# Screening crystals that contain selenium for a target volume per atom

Among 15 crystals that contain selenium, we seek one with a volume per atom of 17.6 Å³ ± 0.5 Å³, computing candidates in turn with PBEsol using GPAW.

Known values of mean atomic mass for all candidates are given below.

| candidate | structure | mean atomic mass (u) |
|---|---|---|
| Pt3TeSe4S | Cm | 117.86 |
| Be4Te3Se | P-43m | 62.23 |
| SnBi2Se4 | I-4m2 | 121.79 |
| LiTiSe2 | P-3m1 | 53.19 |
| Ge8Se5S3 | P2/m | 67.00 |
| CdCuSeS | Pmm2 | 71.75 |
| Cd2TeSe | P4/nmm | 107.85 |
| ZnHgSeS | P4/mmm | 94.25 |
| Sn2Pb3Te3SeS | C2 | 135.29 |
| AgBiSe2 | R3m | 118.70 |
| Ga4SeC2S | I-4 | 51.74 |
| Rb4HfSe4 | P-43m | 92.92 |
| Mg2Pb3SeS4 | Imm2 | 87.74 |
| ZnAl2Se4 | I-4 | 62.18 |
| GaAuTeSe | P4/mmm | 118.32 |

For crystals that contain selenium, earlier results link a higher mean atomic mass mostly to a larger volume per atom. This guides the selection. First, Rb4HfSe4 is calculated: 36.7 Å³. This is too high, so a crystal with a lower mean atomic mass follows: Ga4SeC2S (51.74 u), giving 16.7 Å³. A linear estimate places the target near a mean atomic mass of 53.59 u. The closest remaining candidate, LiTiSe2 at 53.19 u, yields 17.8 Å³. This is the crystal sought, found after three runs.